Search for a given transverse speed of sound among crystals that contain nitrogen

The aim is to identify, among 15 crystals that contain nitrogen, a crystal whose transverse speed of sound is 2.844 km/s within 0.100 km/s. Calculations with PBE in VASP are performed on one candidate at a time.

For each candidate the volume per atom is known from prior calculations, as set out below.

```
candidate           volume per atom (Å³)
Sc2AlN3 (P-3m1)                     10.5
YSc2InN4 (P2/m)                     12.7
Zn2PbN2 (P-3m1)                     14.3
TiMoN2 (Imm2)                        9.9
Sc2TaNbN4O2 (Amm2)                  16.5
Sc3Al2GaN6 (C2/m)                   10.2
Sc2AlGaN4 (P-1)                     10.4
WN (wurtzite)                       11.8
AlIn3N4 (P-43m)                     14.5
Ta2NbCN2 (Amm2)                     11.8
Sc4AlInN6 (C2/m)                    11.3
B4AsPN2 (P3m1)                       9.4
YAl2InN4 (P3m1)                     13.8
TaWMoN3 (R3)                        10.5
Sc4InN5 (I4/m)                      11.8
```

Among crystals that contain nitrogen, previous calculations indicate that a larger volume per atom generally accompanies a lower transverse speed of sound. The search is directed accordingly.

Starting with YSc2InN4, the calculated transverse speed of sound amounts to 4.508 km/s. Because this value is above the target, the next calculation concerns AlIn3N4, whose volume per atom is larger, at 14.5 Å³. It returns 3.252 km/s. Since the value exceeds the target, the search turns to a crystal with a larger volume per atom, namely Sc2TaNbN4O2 (16.5 Å³). The result is 2.823 km/s. Accordingly, this is the crystal sought, and no further candidates need to be examined.